**Pressure needed to reach a target change in volume per atom for B2SbP (P-4m2)**

Goal: find the pressure at which B2SbP (P-4m2) has a change in volume per atom of -5.672 % within 0.200 %, using PET-OMat-S calculations in UPET. At settings other than 2, 4, 6 and 8 GPa, no runs can be done.

The search begins at 6 GPa, with a result of -4.443 %.
With the value above target and no direction yet known, a run at 2 GPa follows and yields -1.616 %.
By a linear estimate, the target lies at about 7.7 GPa. Running at the nearest setting, 8 GPa, yields -5.708 %.
The target of -5.672 % is met within the tolerance, and the search is complete after three runs.